At which biaxial strain in the (110) plane does Au2Pb (cubic Laves) have a density of 15.349 g/cm³, to within 0.030 g/cm³? We address this with PBEsol calculations in VASP. The set of possible settings was limited to 0, +1.2, +2.4 and +3.6 %.

The first run, at 0 %, gives 15.874 g/cm³. The value obtained so far is too high. Since stretching a crystal usually lowers its density, the search moves to +1.2 %. This run gives 15.707 g/cm³. A linear estimate from the last two points puts the target near +3.8 %. We run at +3.6 %, the closest setting available. The result is 15.363 g/cm³. The result is within the tolerance. No further runs are needed.

All runs are collected in the following table. They appear in the order in which they were carried out.

```
strain (%)  density (g/cm³)
0                    15.874
1.2                  15.707
3.6                  15.363
```